**Screening crystals that contain aluminium for a given estimated Vickers hardness**

Which of these 9 crystals that contain aluminium comes to an estimated Vickers hardness of 3.57 GPa, within 0.09 GPa? Each is calculated in turn with PET-OMAD-S using UPET.

The table lists the bulk modulus of every candidate, taken from earlier calculations.

```json
[
  {"candidate": "AlIn4BAs6 (P3m1)", "bulk modulus (GPa)": 60.22},
  {"candidate": "Al3GaSb4 (I-42m)", "bulk modulus (GPa)": 47.42},
  {"candidate": "Al5SbAsP3 (R3m)", "bulk modulus (GPa)": 71.02},
  {"candidate": "Al2In2Sb3As (Pmm2)", "bulk modulus (GPa)": 48.55},
  {"candidate": "Al3SbAs2 (Imm2)", "bulk modulus (GPa)": 60.62},
  {"candidate": "AlGaIn4As6 (Cm)", "bulk modulus (GPa)": 56.84},
  {"candidate": "AlGa2In2SbAs4 (Cm)", "bulk modulus (GPa)": 56.23},
  {"candidate": "Al3AsP2 (Imm2)", "bulk modulus (GPa)": 77.61},
  {"candidate": "AlGa2AsPN (C222_1)", "bulk modulus (GPa)": 97.88}
]
```

The choice of candidate follows a pattern seen earlier for crystals that contain aluminium. Where the bulk modulus is higher, the estimated Vickers hardness is mostly higher as well.

We begin with AlGaIn4As6. Its estimated Vickers hardness comes out as 4.19 GPa. This is too high, so a crystal with a lower bulk modulus is next: Al2In2Sb3As, with 48.55 GPa. It gives 3.58 GPa. Its value matches the target of 3.57 GPa within the tolerance, so this is the crystal the search looked for.